Calculations with PET-OMat-S in UPET are made, one candidate after another, to find which of 11 crystals that contain beryllium reaches an elastic constant C44 of 129.44 GPa within 2.00 GPa. Previous calculations have established the volume per atom of all candidates. The values are collected in the table that follows.

<table>
<tr><th>candidate</th><th>structure</th><th>volume per atom (Å³)</th></tr>
<tr><td>ZnBe6Ni</td><td>R-3m</td><td>8.946</td></tr>
<tr><td>Be3CdSe2S2</td><td>R3m</td><td>18.437</td></tr>
<tr><td>Be3HgSe2S2</td><td>R3m</td><td>18.442</td></tr>
<tr><td>Be3HgSeS3</td><td>P3m1</td><td>17.602</td></tr>
<tr><td>Sc3BePS4</td><td>P-43m</td><td>19.895</td></tr>
<tr><td>Be2Cd3S5</td><td>R3m</td><td>21.178</td></tr>
<tr><td>LiBePS4</td><td>I-4</td><td>19.493</td></tr>
<tr><td>Be3CoO4</td><td>I-42m</td><td>8.152</td></tr>
<tr><td>BePbS2</td><td>P4/mmm</td><td>21.097</td></tr>
<tr><td>MgBe3Se2S2</td><td>R3m</td><td>17.934</td></tr>
<tr><td>ZnBe3SeS3</td><td>R3m</td><td>16.590</td></tr>
</table>

Within crystals that contain beryllium, earlier calculations show that a lower elastic constant C44 mostly accompanies a larger volume per atom. Candidates are chosen with this in mind. The search begins with ZnBe3SeS3. Its elastic constant C44 is calculated to be 46.28 GPa. Being too low, this result points to a crystal with a smaller volume per atom. The choice falls on Be3CoO4 (8.152 Å³), which yields 129.59 GPa. Since this result is within the tolerance, the crystal in question is the one looked for.